Which pressure gives TiAu (CsCl type) a lattice parameter a of 3.2007 Å, within 0.0020 Å? Calculations with r2SCAN+rVV10, carried out in VASP, settle this. Runs can be carried out at 0, 2.5, 5 and 7.5 GPa, and at no other setting.

At 0 GPa, the first calculation gives 3.2483 Å. Because pressure usually shortens the lattice parameters, the search can respond to a value that is too high in a definite way. It continues with 5 GPa. That run gives 3.2155 Å.

A straight line through the last two runs reaches the target at about 7.3 GPa. The nearest available setting is 7.5 GPa, which gives 3.2009 Å. The run at 7.5 GPa meets the target with a value of 3.2009 Å. This required three runs in total.

Table 1 gathers the runs described in this section. Each row corresponds to one run, in the order performed.

| pressure (GPa) | a (Å) |
|---|---|
| 0 | 3.2483 |
| 5 | 3.2155 |
| 7.5 | 3.2009 |